### Choosing the biaxial strain in the (0001) plane that gives InAgO2 (R-3m) a target volume per atom

Let us find the biaxial strain in the (0001) plane at which InAgO2 (R-3m) reaches a volume per atom of 14.690 Å³, to within 0.050 Å³. We try settings one at a time, calculating each with ABINIT at the PBEsol level. Keep in mind that results can be obtained for 0, +1.5, +3 and +4.5 % only, so those are the settings we can check.

We start at +4.5 %. The result is 15.606 Å³.

The current value is too high, and stretching a crystal usually gives it more volume. Both together point to +3 % as the next setting. Running it gives 15.294 Å³.

From the last two results, a straight line suggests about +0.1 %. So we try 0 %, the nearest available setting. The result is 14.669 Å³.

This is within the tolerance. The answer is 0 %, with 14.669 Å³, found after three runs.